**The biaxial strain in the (001) plane at which Zr2HfTiO8 (C222) reaches the wanted band gap**

For Zr2HfTiO8 (C222), we want a band gap of 2.90 eV (within 0.01 eV) and ask which biaxial strain in the (001) plane gives it. Calculations with PBEsol in VASP 6.6.1 were used to find out. Only the settings -3, -2, -1 and 0 % were possible for the runs.

The run at 0 % comes out at 2.99 eV. The value from the first run, at the extreme setting, was too high. With only one direction left to go, we moved on to −1 %. This run gave 2.96 eV.

The linear estimate from the last two runs is about −3.0 %. We used −3 %, the nearest available setting, which gives 2.85 eV. Drawing a straight line through the last two results puts the target near −2.1 %, so we ran the closest available setting, −2 %, and got 2.91 eV. That is within the tolerance, so the search stops here.